Calculations with r2SCAN in the unnamed code are made, candidate by candidate, to find which of 16 crystals that contain calcium reaches a volume per atom of 24.6 Å³ within 0.6 Å³. Known values of mean atomic mass for all candidates are given in the following table.

<table>
<tr><th>candidate</th><th>structure</th><th>mean atomic mass (u)</th></tr>
<tr><td>Ca3V2O8</td><td>C2/m</td><td>26.9</td></tr>
<tr><td>Ca3PbSe4</td><td>Pmmm</td><td>80.4</td></tr>
<tr><td>BaCa5</td><td>C2/m</td><td>56.3</td></tr>
<tr><td>Ca3TiAs2C</td><td>P-6m2</td><td>47.1</td></tr>
<tr><td>Ca2ZrSnO6</td><td>I4/m</td><td>38.6</td></tr>
<tr><td>CaZnO2</td><td>P3m1</td><td>34.4</td></tr>
<tr><td>Ca2Mg4TeS5</td><td>C2/m</td><td>38.8</td></tr>
<tr><td>Ca2Mg4Te3S3</td><td>C2/m</td><td>54.7</td></tr>
<tr><td>CaCo2Si4O12</td><td>C2</td><td>24.3</td></tr>
<tr><td>Sr2CaMgCu4Sb4</td><td>C2/m</td><td>81.7</td></tr>
<tr><td>Ca2MgO3</td><td>P-3m1</td><td>25.4</td></tr>
<tr><td>CaCu2Si2</td><td>I4/mmm</td><td>44.7</td></tr>
<tr><td>CaCO3</td><td>R-3c</td><td>20.0</td></tr>
<tr><td>CaMgGeSe3</td><td>P-6</td><td>62.3</td></tr>
<tr><td>SrCaZr2O6</td><td>Cmmm</td><td>40.6</td></tr>
<tr><td>CaNbO3</td><td>cubic perovskite</td><td>36.2</td></tr>
</table>

For crystals that contain calcium, earlier results indicate that the volume per atom is mostly larger where the mean atomic mass is higher. Candidates are chosen accordingly.

For Ca2Mg4TeS5, the first candidate, a volume per atom of 20.8 Å³ is obtained.

As the last value lies below the target, Ca3TiAs2C, with a higher mean atomic mass of 47.1 u, follows. It yields 23.3 Å³.

A straight line through the last two results puts the target at a mean atomic mass of about 51.4 u. Of the remaining candidates, Ca2Mg4Te3S3 comes nearest (54.7 u) and gives 24.4 Å³.

This crystal is therefore the one sought, and the search ends after three runs.